**Screening of crystals that contain tin for a target elastic constant C44**

The target is an elastic constant C44 of 38.23 GPa, with a tolerance of 3.00 GPa, and the candidates are 16 crystals that contain tin. Their elastic constant C44 is calculated individually with LDA in CP2K 2026.2.

From earlier calculations, the formation energy of the candidates is as follows.

```
candidate    structure  formation energy (eV/atom)
Si7Sn            P-43m                      0.0692
Sn5C3            P-43m                      1.0220
Ge2Sn2TeSe3     P4/mmm                     -0.2091
ZnSnAsP           P3m1                     -0.1280
Si3Ge2Sn          P3m1                      0.0868
RbSnAs          P6_3mc                     -0.4007
CdSnAs2          I-42d                     -0.0892
SnSeS             P3m1                     -0.3973
Ge2SnSe3          P3m1                     -0.2691
SnC           wurtzite                      0.8255
TiSnSe4           P3m1                     -0.6979
Sn6SeS5          P-3m1                     -0.4679
SnPbSeS            R3m                     -0.4950
Si5Sn3           P-4m2                      0.1373
SnC             P6_3mc                      0.8254
Ge3Sn            P-4m2                      0.0491
```

The selection relies on a trend found earlier for crystals that contain tin: a higher formation energy mostly accompanies a higher elastic constant C44. The search begins with Sn5C3. Its elastic constant C44 is 63.00 GPa. Being above the target, the result points to a crystal with a lower formation energy. For SnC (P6_3mc), with 0.8254 eV/atom, the calculation gives 90.51 GPa. Contrary to expectation, the calculation for SnC (P6_3mc) moves the result away from the target. The formation energy is therefore not decisive by itself. The search is continued. Being above the target, the result points to a crystal with a lower formation energy. For Ge2Sn2TeSe3, with -0.2091 eV/atom, the calculation gives 21.56 GPa. The last two results, connected by a straight line, point to a formation energy of about 0.0410 eV/atom. The next candidate is therefore Ge3Sn, whose formation energy of 0.0491 eV/atom is closest. Its result is 52.91 GPa. A straight line through the two latest results reaches the target at a formation energy near -0.0718 eV/atom. With -0.0892 eV/atom, CdSnAs2 is the nearest remaining candidate and gives 36.37 GPa. Since this crystal matches the target of 38.23 GPa, the search concludes with it.